Search for the biaxial strain in the (10-10) plane that brings the in-plane stress of AlBN2 (P3m1) to 6.6 GPa, within 1.0 GPa, using PBEsol calculations in Quantum ESPRESSO 7.5. The available settings are -2.4, -1.2, +1.2 and +2.4 %. No runs are possible between or beyond them.

First run at +2.4 %: 12.5 GPa. As the value is too high and more stretching needs more tensile stress, the search moves to +1.2 %. This gives 6.5 GPa. This is close enough to 6.6 GPa, so the search ends here, after two runs. Interpolated between runs: 6.6 GPa exactly at roughly +1.22 %.